### Screening of crystals that contain aluminium for a chosen estimated Vickers hardness

Among 13 crystals that contain aluminium, one with an estimated Vickers hardness of 4.17 GPa, within 0.10 GPa, was sought by calculating candidates in sequence with VASP and PBEsol.

The formation energy of each candidate is known from earlier calculations and is listed in the following table.

```
candidate	structure	formation energy (eV/atom)
AlSb	wurtzite	-0.11
AlIn2As3	I-4m2	-0.26
AlGaIn2As2P2	Fmm2	-0.29
Al6Sb2As3P	C2	-0.31
Al3InSb3As	R3m	-0.14
Al3BAs2P2	P3m1	-0.27
Al2BAs2P	P3m1	-0.17
Al6SbAs4P	C222	-0.38
Al5Sb3AsP	Cm	-0.23
AlGa2As3	I-4m2	-0.35
Al4AsP3	Pm	-0.54
AlIn3Sb2P2	R3m	-0.09
AlGaInAs3	Cm	-0.31
```

Earlier results show a tendency among crystals that contain aluminium: a higher formation energy mostly goes with a lower estimated Vickers hardness. This served as a guide for the choice. I began with Al6SbAs4P, which gave 5.75 GPa. With the result too high, a higher formation energy was called for, and Al5Sb3AsP (−0.23 eV/atom) came next, giving 5.01 GPa. The value was too high. Al3InSb3As has a higher formation energy (−0.14 eV/atom) and gave 4.22 GPa. Its value matches the target of 4.17 GPa within the tolerance, so this is the crystal I was looking for.